## Screening films that contain selenium for a target electron affinity

Worked exercise: from a list of 11 films that contain selenium, identify one with an electron affinity of 2.1 eV, give or take 0.1 eV. The calculations use HSE06@PBE in GPAW 26.7.0 and are done one by one. Before these calculations were made, each structure was relaxed using r2SCAN.

The table below gives the band gap of each candidate, taken from earlier calculations.

| candidate | crystal structure | film | band gap (eV) |
|---|---|---|---|
| Li2Se(110) | antifluorite | 8.5 Å | 3.98 |
| MgHgSe2(11-20) | R3m | 4.3 Å | 2.79 |
| PbSe(001) | rock salt | 15.5 Å | 1.09 |
| ZnHgSeS(11-20) | P3m1 | 6.1 Å | 2.55 |
| Mg3HgSe2S2(11-20) | P3m1 | 8.3 Å | 2.95 |
| CaSe(001) | rock salt | 14.7 Å | 3.32 |
| Tl3AsSe2S(010) | Cm | 9.6 Å | 1.93 |
| Pb7SeS6(100) | C2/m | 8.6 Å | 1.17 |
| Cd3TeSeS(100) | Imm2 | 8.7 Å | 1.88 |
| Pb2TeSe(001) | C2/m | 14.5 Å | 0.95 |
| Mg4Se3S(11-20) | P-6m2 | 8.9 Å | 3.16 |

In earlier results for films that contain selenium, those with a larger band gap have mostly had a smaller electron affinity, so we choose candidates with this in mind.

The first candidate is Mg4Se3S(11-20), whose electron affinity comes out at 2.9 eV. The result is above the target. The next candidate should have a larger band gap, and Li2Se(110), at 3.98 eV, gives 1.9 eV. Too low, so a smaller band gap is wanted. We take CaSe(001) (3.32 eV), which yields 2.0 eV. This is the crystal that meets the target of 2.1 eV, and we stop after three runs.